We determine, with PBEsol in VASP, the shear strain between [0001] and [11-20] at which ZrMoCN (P3m1) attains a mean nearest-neighbour distance of 2.180 Å to within 0.002 Å. The accessible settings are restricted to 0, +1.5, +3 and +4.5 %.

The run at 0 % returns 2.214 Å. The opening run at an extreme setting came out too high, which leaves settings on one side only. At +3 %, the value is 2.190 Å. A linear estimate from the last two runs points to about +4.2 %. We run the nearest setting, +4.5 %, and obtain 2.179 Å. With this result within tolerance, the search for 2.180 Å ends.